Goal: find the biaxial strain in the (10-10) plane at which the density of Ga3InCu4O8 (P-3m1) reaches 5.956 g/cm³, within 0.010 g/cm³. Calculations with SevenNet-l3i5 in SevenNet are used to answer this. Of all possible settings, only -2, -1, 0, +1 and +2 % can be used in a run.

A first run is made at −2 % and gives 6.199 g/cm³. With the value too high and the fact that stretching a crystal usually lowers its density, −1 % is the next setting to run. It yields 6.141 g/cm³. From the last two runs, a linear estimate gives roughly +2.2 %. The closest setting that can be run is +2 %, and it yields 5.961 g/cm³. Close enough to 5.956 g/cm³. Done after three runs.